This section asks which biaxial strain in the (0001) plane gives CoBiO3 (R3c) a volume per atom of 10.898 Å³, within 0.020 Å³, and answers it with LDA calculations in CP2K 2026.2. Calculations can be done at -2, -1, 0, +1 and +2 % and at no other setting.

The first run, at -2 %, gives 10.514 Å³.

It is known that stretching a crystal usually gives it more volume. With the current value too low, the search continues at -1 %, which yields 10.608 Å³.

A linear estimate from the last two runs puts the target at about +2.1 %. The nearest available setting, +2 %, gives 10.911 Å³.

This is within the tolerance, and the search ends.